### Exercise: screening crystals that contain antimony for a chosen minimum direct gap

Among 14 crystals that contain antimony, which one has a minimum direct gap of 0.610 eV, within 0.100 eV? I find out with r2SCAN+rVV10 calculations in VASP 6.6.1, one crystal at a time. I took crystal structures that had already been relaxed with r2SCAN.

The mean atomic mass is known for all candidates. The table below shows it.

```
candidate     structure  mean atomic mass (u)
GaSb               R-3m                    96
Al4InSb5            R3m                    83
Sr3Sb4             Fdd2                   107
InAlSb2             R3m                    96
Al2In4Sb3As3         C2                    92
Bi5Sb3Te12           Pm                   147
GaSb3N4            P3m1                    61
Na3SbO4           P-43n                    32
In3SbP2            Imm2                    88
Li3SbO4           P-43n                    26
AlIn2SbAs2        I-4m2                    88
BiSbO4             Cmmm                    66
AlGaIn2Sb4           Cm                   102
Al2Ga3Sb5          Imm2                    87
```

Earlier results for crystals that contain antimony show that those with a higher mean atomic mass mostly have a smaller minimum direct gap. I use this to choose the next candidate.

The first candidate is Na3SbO4, and its minimum direct gap comes out as 2.931 eV.

I need a lower value, so I go to a crystal with a higher mean atomic mass. For Sr3Sb4, with 107 u, I get 0.686 eV.

With this result I have found the crystal I was looking for.